Which of 12 films with (100) faces has an electron affinity of 6.7 eV, within 0.1 eV? I calculate the electron affinity with PBEsol in GPAW, one candidate at a time. For each candidate, the band gap is available from earlier calculations:

```
candidate        crystal structure                   film  band gap (eV)
AlInP2(100)                  P-4m2                 14.0 Å           0.87
In2PN(100)                       –  8 Å, P at the surface           0.85
Si3GeSn2(100)                I-4m2        6.2 Å, H-capped           0.98
Ga3Sb2As(100)                I-4m2                 10.6 Å           0.41
Ga2InSbAs2(100)               Imm2                  4.2 Å           1.25
SnO2(100)                     I4/m                  5.3 Å           0.25
LiBeAs(100)                 P4/nmm                 11.2 Å           1.16
BaZnSO(100)                   Cmcm                  5.9 Å           2.01
SrAlGaSe4(100)              P4/nbm                  3.8 Å           2.45
YSc4N5(100)                   C2/m                  9.3 Å           0.61
Sr2MgB2O6(100)                C2/m                  7.9 Å           3.40
YClO(100)                   P4/nmm                  3.9 Å           5.12
```

I chose candidates with this in mind: among films with (100) faces, earlier results show that the electron affinity is mostly smaller where the band gap is larger.

Starting with YClO(100), I obtain an electron affinity of 2.2 eV.

Since the value is below the target, I choose Ga3Sb2As(100), whose band gap is smaller at 0.41 eV. Its result is 4.1 eV.

That is too low, so I take a crystal with a smaller band gap next: SnO2(100), with 0.25 eV. It gives 6.7 eV.

With this result, the search is complete. This is the crystal I was after.